What strain along [0001] under uniaxial stress gives Li4TaNb2BiO12 (R3) the wanted density

For Li4TaNb2BiO12 (R3) I look for the strain along [0001] under uniaxial stress that brings the density to 6.22 g/cm³, give or take 0.01 g/cm³, using r2SCAN+D3(BJ) in the unnamed plane-wave code. I can only run the calculations at -3, -1.5, 0, +1.5 and +3 %.

At +3 % the first run gives 6.14 g/cm³. Stretching a crystal usually lowers its density. With the current value too low, that points me to 0 %, and the run there gives 6.22 g/cm³. Done: 0 % gives 6.22 g/cm³, close enough to 6.22 g/cm³. Total: two runs.